The biaxial strain in the (001) plane giving LuAl3 (Cu3Au type) a volume per atom of 18.106 Å³ (within 0.040 Å³) is sought. Each run uses PBE in CP2K 2026.2. Runs are available only at -1, 0, +1 and +2 %.

First run at 0 % gives 18.412 Å³.

Value so far is too high. Since stretching a crystal usually gives it more volume, the next setting is -1 %, which gives 18.133 Å³.

This is within the tolerance around the target of 18.106 Å³, so the search ends here after two runs.